It was to be determined at which biaxial strain in the (110) plane the mean nearest-neighbour distance of FeCo (CsCl type) comes to 2.461 Å within 0.001 Å. Calculations were performed with UPET at the PET-OMat-S level. The accessible settings are restricted to 0, +1.5, +3 and +4.5 %, and no runs are possible at any other value.

The first run, at +3 %, gave 2.451 Å. With the value below the target and only one run available, a second point was required. At 0 %, 2.461 Å was obtained. This lies within the tolerance, and the search is ended.